### Adjusting the biaxial strain in the (100) plane to reach a required volume per atom of MnFeCo6 (P4/mmm)

The question is at which biaxial strain in the (100) plane the volume per atom of MnFeCo6 (P4/mmm) reaches 10.656 Å³, within 0.030 Å³. This is answered by calculations with PBEsol in GPAW 26.7.0. It should be kept in mind that calculations are possible at -1.2, 0, +1.2 and +2.4 % and at no other settings.

The first run, at +1.2 %, gives 10.514 Å³. The value so far is too low. Since stretching a crystal usually gives it more volume, the next run uses +2.4 %, which gives 10.650 Å³. This falls within the tolerance, so the search is complete after two runs.